Our aim is a lattice parameter c of 13.2221 Å for HgGeO3 (R32), within 0.0200 Å, by choosing the pressure. We find the right setting through PBEsol calculations done with GPAW 26.7.0. The settings open to us are limited to 0, 3, 6 and 12 GPa, so only these can be considered.

At 0 GPa, the first calculation yields 13.4529 Å. We know that pressure usually shortens the lattice parameters. With the current value too high, this points to 6 GPa as the next setting, and the run there gives 13.2327 Å. This is within the tolerance, so the search ends here.